**Setting the mean nearest-neighbour distance of VPt (Pmma) through control of strain along [001] under uniaxial stress**

This section determines the strain along [001] under uniaxial stress at which the mean nearest-neighbour distance of VPt (Pmma) reaches 2.658 Å, within 0.001 Å. The answer is obtained from r2SCAN calculations in the unnamed code. The available runs are restricted to the settings 0, +1.5, +3 and +4.5 %.

A first calculation at +4.5 % gives 2.647 Å. Because the initial run was made at the extreme setting and its value was too low, the search could continue in one direction only. At +1.5 % the value is 2.658 Å. This lies within the tolerance, and the search is complete after two runs.